Memo: elastic constant C11 requirement and candidate selection among crystals of space group R3m

To find which of 12 crystals of space group R3m reaches an elastic constant C11 of 653.46 GPa (within 10.00 GPa), candidates were run one by one with SevenNet-0 in SevenNet. From earlier calculations, the mean nearest-neighbour distance of each candidate is:

| candidate | mean nearest-neighbour distance (Å) |
|---|---|
| HfTiPb2O6 | 2.08 |
| GaB4AsP4 | 2.01 |
| KVS2 | 2.62 |
| Li2V3MnO8 | 1.98 |
| LuYO2F2 | 2.29 |
| Hf2PC | 2.24 |
| SiGe4SnN8 | 1.92 |
| Si9Ge | 2.37 |
| TaWCN | 2.18 |
| BaHfO2F2 | 2.21 |
| Al2Ga5Sb4P3 | 2.49 |
| AlB4N5 | 1.57 |

Among crystals of space group R3m, a larger mean nearest-neighbour distance has mostly gone with a lower elastic constant C11 in earlier results, and the search uses this as a guide.

1. The first candidate is Hf2PC, and its elastic constant C11 comes out as 155.91 GPa.
2. The value is below target. A smaller mean nearest-neighbour distance should help, so AlB4N5 (mean nearest-neighbour distance 1.57 Å) was run next and gives 648.72 GPa.

The crystal meets the requirement, so no further candidates are checked. Total: two runs.